Among 10 crystals that contain sulfur, we look for one whose band gap lies within 0.090 eV of 1.404 eV. The calculations use GPAW at the GLLB-SC level, one candidate at a time. The crystal structures were relaxed beforehand with PBEsol.

Below, the candidates are listed together with their mean atomic mass, which is known beforehand.

| candidate | mean atomic mass (u) |
|---|---|
| CuSbS2 (Pnma) | 62.36 |
| CaZn3S4 (P3m1) | 45.56 |
| Rb2SI3Br3 (R3m) | 91.49 |
| Zn2HgS3 (P3m1) | 71.25 |
| Zn2Cd2Te2SeS (Amm2) | 90.23 |
| Zn6Cd2TeSeS6 (Pm) | 63.50 |
| Sn4Pb2TeSe2S3 (Cm) | 105.91 |
| Cs2RbKS6 (Cm) | 58.27 |
| Mg2Pb2SeS3 (P3m1) | 79.77 |
| Ti4SN4O (Cm) | 29.56 |

Earlier results for crystals that contain sulfur show that those with a higher mean atomic mass mostly have a smaller band gap, and this guides the choice of the next candidate.

First, Ti4SN4O is calculated, giving 3.413 eV. The result lies above the target. We therefore move to a higher mean atomic mass and try Zn6Cd2TeSeS6 (63.50 u), which gives 1.380 eV. With this result inside the tolerance, the crystal sought has been found.